HfC (rock salt): share of Hf replaced by Nb needed for a chosen mean nearest-neighbour distance

Goal: find the share of Hf replaced by Nb at which the mean nearest-neighbour distance of HfC (rock salt) reaches 2.261 Å, within 0.004 Å. Calculations with PBEsol in VASP answer this. Possible settings: 0, 33.3, 66.7 and 100 % only.

First run at 0 % gives 2.302 Å. Since the first run was at the end of the range and already came out too high, the search can move in one direction only. 33.3 % gives 2.263 Å. Close enough to 2.261 Å, and the search stops here.